The task is to identify which of 10 crystals that contain zirconium has a transverse speed of sound within 0.04 km/s of 2.99 km/s, calculating the transverse speed of sound with PET-OMAD-S in UPET for one candidate at a time. Known values of mean atomic mass for all candidates:

| candidate | structure | mean atomic mass (u) |
|---|---|---|
| ZrHf | R-3m | 134.86 |
| Zr3MoN4 | P-6m2 | 53.21 |
| ZrOs | CsCl type | 140.73 |
| Zr3TiNi4Sn4 | P-43m | 85.93 |
| ZrHfNbN3 | Imm2 | 67.44 |
| Zr2Si2SeS | P4mm | 58.27 |
| Zr2Hf2Si4SeS3 | I4mm | 68.91 |
| ZrTi3O8 | C222 | 30.23 |
| Zr3Hf5C2N6 | Pm | 79.64 |
| ZrSi3Ge3C | P3m1 | 50.67 |

Among crystals that contain zirconium, a higher mean atomic mass has mostly gone with a lower transverse speed of sound in earlier results, and the search uses this as a guide.

The first candidate is Zr2Si2SeS, with a transverse speed of sound of 3.67 km/s. The result exceeds the target. Moving to a higher mean atomic mass, we take Zr3TiNi4Sn4 (85.93 u), which gives 2.98 km/s. The search therefore ends: this is the crystal sought.